**Finding the biaxial strain in the (100) plane that gives AgGaS2 (I-42d) a chosen onset of strong absorption**

The task: find the biaxial strain in the (100) plane at which AgGaS2 (I-42d) has an onset of strong absorption of 3.478 eV, to within 0.008 eV. We compute with r2SCAN (shifted to the HSE06 gap) in VASP 6.6.1. Only 0, +1.2, +2.4 and +3.6 % are available as settings for the runs.

We start at 0 % and obtain 3.579 eV.

The run at the extreme setting returns a value above the target. This leaves settings on one side only, and the next candidate there is +1.2 %. It yields 3.533 eV.

A straight line through the last two runs reaches the target at about +2.6 %. The nearest available setting, +2.4 %, gives 3.476 eV.

This matches the target 3.478 eV within the tolerance, so no further run is needed. The search uses three runs.